### Screening crystals that contain hafnium for a given formation energy

Target: a formation energy of -0.7601 eV/atom, within 0.1000 eV/atom. Candidates: 9 crystals that contain hafnium. Method: MACE-MPA-0 in MACE, one candidate per run.

Known values of the volume per atom, from previous calculations, for all candidates:

| candidate | structure | volume per atom (Å³) |
|---|---|---|
| HfTaN | Pm | 14.446 |
| ZrHfTi2O8 | P1 | 11.219 |
| ZrHf2S3 | R32 | 17.311 |
| HfSiSe4 | I4_1/amd | 25.777 |
| Hf8BN3O4 | R-3m | 12.035 |
| HfTaPb2O6 | Fm-3m | 14.045 |
| ZrHf4C4O | R3m | 12.528 |
| Zr3Hf2O10 | C2/m | 11.217 |
| Hf4Ni4SiGe3 | P-43m | 16.551 |

Earlier results for crystals that contain hafnium show that those with a larger volume per atom mostly have a higher formation energy. This guides the choice of candidates. The calculation for ZrHf4C4O comes first and yields -1.3794 eV/atom. This is too low, so the next candidate has a larger volume per atom: HfTaN, with 14.446 Å³. It gives -1.0984 eV/atom. Linear estimate from the last two results: a volume per atom of about 16.755 Å³. The closest remaining candidate is Hf4Ni4SiGe3, at 16.551 Å³. Result: -0.7301 eV/atom. The search ends with this crystal.